# Finding a crystal with a chosen substitution energy among lead-doped crystals that contain phosphorus

SevenNet-0 calculations in SevenNet, one candidate at a time, are used to find which of 13 lead-doped crystals that contain phosphorus has a substitution energy of 0.865 eV to within 0.100 eV. The candidates and their changes in volume per atom, as found in earlier calculations, are as follows.

```
candidate   crystal structure                      defect  change in volume (%)
TaNbWP3                  P3m1  Pb-doped, cell of 24 atoms                   3.4
AlGa2In2P5                R3m  Pb-doped, cell of 30 atoms                   1.5
Al3Ga2AsP4                R3m  Pb-doped, cell of 30 atoms                   3.2
AlP                  wurtzite  Pb-doped, cell of 36 atoms                   2.5
AlIn5As2P4                 Cm  Pb-doped, cell of 36 atoms                   1.3
Al2GaP3                  P3m1  Pb-doped, cell of 24 atoms                   3.8
K2NaInP2                 C2/c  Pb-doped, cell of 24 atoms                   1.2
In7As6P                    R3  Pb-doped, cell of 28 atoms                   1.7
GaInSbP                  P3m1  Pb-doped, cell of 36 atoms                   0.7
ZrP2S6                 P4_2/m  Pb-doped, cell of 36 atoms                  10.5
MgPt5P                 P4/mmm  Pb-doped, cell of 28 atoms                   2.2
AlInP2                    R3m  Pb-doped, cell of 28 atoms                   1.7
Sc2PCl3                P4/mmm  Pb-doped, cell of 24 atoms                   4.5
```

Among lead-doped crystals that contain phosphorus, a larger change in volume per atom has mostly gone with a higher substitution energy in earlier results. The search uses this to pick candidates. Pb-doped TaNbWP3 is calculated first and gives 3.515 eV. Too high, so a crystal with a smaller change in volume per atom is next: Pb-doped K2NaInP2 (change in volume per atom 1.2 %). It gives 0.665 eV. From the last two results on a straight line, the target lies at about 1.4 % in change in volume per atom. The run on Pb-doped AlIn5As2P4 (1.3 %) gives 0.824 eV. This crystal matches the target within the tolerance, which ends the search after three runs.